## Searching crystals that contain indium for a target elastic constant C12

This part records a search among 12 crystals that contain indium for an elastic constant C12 of 33.19 GPa, within 3.00 GPa. Each candidate was calculated on its own with r2SCAN in the unnamed plane-wave code. From earlier calculations I already have the mean nearest-neighbour distance of every candidate. They are listed here:

| candidate | structure | mean nearest-neighbour distance (Å) |
|---|---|---|
| ScAl2InN4 | P4/mmm | 2.15 |
| InCuSe2 | I-42d | 2.47 |
| AlGa2In3N6 | P3m1 | 2.00 |
| Ga2InP3 | P6_3mc | 2.39 |
| Ti2InB | P6_3/mmc | 2.42 |
| AlGaIn4N6 | P3m1 | 2.04 |
| Al3Ga2InAs6 | P31m | 2.47 |
| Y3Sc2InSb6 | P3m1 | 3.01 |
| GaInAs2 | P3m1 | 2.51 |
| InBSbP | R3m | 2.20 |
| LuGaIn2O6 | P-6m2 | 2.06 |
| CaInAsSe | R3m | 2.71 |

Earlier results show that, among crystals that contain indium, a larger mean nearest-neighbour distance mostly goes with a lower elastic constant C12. This guided which candidate I tried next.

First I calculated Ti2InB and got 71.55 GPa. Too high. I picked CaInAsSe next, with a larger mean nearest-neighbour distance of 2.71 Å, and obtained 31.72 GPa. That matches the target of 33.19 GPa within the tolerance, which makes this crystal the one sought. The search took two runs.